Among 11 crystals with the half-Heusler structure, the aim is to find one with an elastic constant C44 of 70.19 GPa, within 4.00 GPa, by calculating the elastic constant C44 with PBEsol in the unnamed plane-wave code for one candidate after another.

Values of the formation energy for all candidates are available from earlier calculations and appear below.

<table>
<tr><th>candidate</th><th>formation energy (eV/atom)</th></tr>
<tr><td>TiNiSi</td><td>−0.824</td></tr>
<tr><td>ThNiSn</td><td>−0.704</td></tr>
<tr><td>AlCuAu</td><td>−0.102</td></tr>
<tr><td>InAuSn</td><td>−0.209</td></tr>
<tr><td>MgCuBi</td><td>−0.132</td></tr>
<tr><td>VNiSi</td><td>−0.364</td></tr>
<tr><td>LiMgBi</td><td>−0.286</td></tr>
<tr><td>LiGaAu</td><td>−0.329</td></tr>
<tr><td>HfNF</td><td>−2.380</td></tr>
<tr><td>AlCuAg</td><td>0.103</td></tr>
<tr><td>InCuSn</td><td>−0.031</td></tr>
</table>

Earlier results for crystals with the half-Heusler structure show that those with a higher formation energy mostly have a lower elastic constant C44, which guides the choice among these candidates.

To begin with, TiNiSi is calculated and yields 109.52 GPa.

Next, because the value is too high, comes AlCuAu, whose formation energy of −0.102 eV/atom is higher. Its result is 1.22 GPa.

Taking a straight line through the last two results, a formation energy of about −0.562 eV/atom should meet the target. This makes ThNiSn, at −0.704 eV/atom, the next choice, and it gives 34.77 GPa.

No crystal was found. According to the guiding rule and the values computed so far, the wanted structure should have a formation energy between −0.824 eV/atom and −0.704 eV/atom, but no untried candidate has a value in that range. The closest result was the 34.77 GPa obtained for ThNiSn.